Aim: find the thickness of a hydrogen-capped film with (001) faces at which Si (diamond) has an ionisation energy of 5.30 eV, within 0.02 eV. Method: AM05, run in SIESTA. Calculations are limited to 4.1, 5.4, 6.8 and 8.2 Å.

Starting at 4.1 Å, the value comes out at 5.51 eV.

The first run used the setting at one end of the range, and its value was too high. Only settings on one side remain, so 6.8 Å is next. It gives 5.20 eV.

With the target between the results at 4.1 Å and 6.8 Å, the run at 5.4 Å comes next and gives 5.30 eV.

That meets the target of 5.30 eV within the tolerance, so no further runs are needed.

Summary of every run, earliest first.

```
thickness (Å),ionisation energy (eV)
4.1,5.51
6.8,5.20
5.4,5.30
```